The task is to find, among 13 crystals of space group Pa-3 that contain tellurium, a crystal whose density is 4.71 g/cm³. A deviation of 0.20 g/cm³ is allowed. The calculations use PBEsol in GPAW, one crystal after another.

The mean atomic mass is known in advance for each crystal. Here are the values.

```
candidate  mean atomic mass (u)
PdTe2                       121
RuTe2                       119
TaTe2                       145
MgTe2                        93
FeTe2                       104
MoTe2                       117
WTe2                        146
RhTe2                       119
OsTe2                       148
SnTe2                       125
NbTe2                       116
ReTe2                       147
CaTe2                        98
```

To choose, we look at earlier results for crystals of space group Pa-3 that contain tellurium. There, a higher density mostly goes with a higher mean atomic mass. We start with SnTe2. The result is 5.99 g/cm³. This is too high. So we pick a crystal with a lower mean atomic mass: NbTe2, with 116 u. It gives 7.41 g/cm³. The value for NbTe2 went away from the target. The mean atomic mass is clearly not the only factor. The search continues. We are too high. A crystal with a lower mean atomic mass should help. CaTe2 has 98 u and gives 4.72 g/cm³. This matches the target of 4.71 g/cm³, so this crystal is the answer.